# A screen of crystals of space group P-3m1 for a chosen Debye temperature

We search 14 crystals of space group P-3m1 for one with a Debye temperature of 515.7 K, within 20.0 K, computing candidates one by one with r2SCAN in VASP 6.6.1.

Each candidate's mean atomic mass is known beforehand and given below.

| candidate | mean atomic mass (u) |
|---|---|
| CaMg2Bi2 | 101.33 |
| SrCd2Bi2 | 146.08 |
| MgCdTe2 | 97.98 |
| YSc2N3 | 36.81 |
| SrCd2P2 | 74.88 |
| Al2SbAs | 62.66 |
| CaMg2N2 | 23.34 |
| MgCdSe2 | 73.66 |
| SrCaO2 | 39.92 |
| Nb4W5 | 143.42 |
| SrCd2Sb2 | 111.19 |
| GeSn | 95.67 |
| MgCdS2 | 50.21 |
| KTlI2 | 124.32 |

Among crystals of space group P-3m1, a higher mean atomic mass has mostly gone with a lower Debye temperature in earlier results, and the search uses this as a guide.

A first run on Al2SbAs yields 289.5 K. Below target, so we choose a lower mean atomic mass. CaMg2N2 (23.34 u) gives 741.3 K. A linear estimate based on the last two results gives a mean atomic mass of about 42.97 u. Of the remaining crystals, SrCaO2 is closest at 39.92 u, and its result is 528.4 K. This crystal is the one sought, so the search ends after three runs.